Here 15 crystals of two elements are screened for a maximum zone-centre phonon frequency without LO shift of 213.0 cm⁻¹, within 20.0 cm⁻¹. The maximum zone-centre phonon frequency without LO shift of each candidate is computed separately with optB88-vdW in SIESTA 5.4.2. The table below lists the mean nearest-neighbour distance for each candidate. The values come from earlier calculations.

| candidate | structure | mean nearest-neighbour distance (Å) |
|---|---|---|
| IrPb | P6/mmm | 2.87 |
| MgI2 | CdI2 type | 2.96 |
| MoB | Cmcm | 2.10 |
| TiPt3 | Cu3Au type | 2.79 |
| Cu2O | Pn-3m | 1.86 |
| CuBr | P4/nmm | 2.56 |
| InN | wurtzite | 2.19 |
| VMo | CsCl type | 2.66 |
| CaC2 | C2/m | 1.71 |
| NaBi | P4/mmm | 3.44 |
| HfZn | CsCl type | 2.84 |
| ZrN | NiAs type | 2.31 |
| TiPd | Pmma | 2.73 |
| RuO2 | rutile | 1.96 |
| GaSn | I-4m2 | 2.92 |

For crystals of two elements, earlier results link mean nearest-neighbour distance and maximum zone-centre phonon frequency without LO shift. Those with a larger mean nearest-neighbour distance mostly have a lower maximum zone-centre phonon frequency without LO shift. This relation guides the choice.

The first candidate is CaC2. Its maximum zone-centre phonon frequency without LO shift comes out as 1849.6 cm⁻¹. Since the result is too high, NaBi is chosen next for its larger mean nearest-neighbour distance of 3.44 Å. It yields 164.5 cm⁻¹. A result that is too low calls for a smaller mean nearest-neighbour distance. The candidate MgI2 has 2.96 Å. It yields 265.6 cm⁻¹. The search closes here without a result. The rule that guided it, applied to the values obtained, calls for a mean nearest-neighbour distance from 2.96 Å to 3.44 Å. No untried candidate lies in that range. Of the crystals computed, NaBi came closest, with 164.5 cm⁻¹.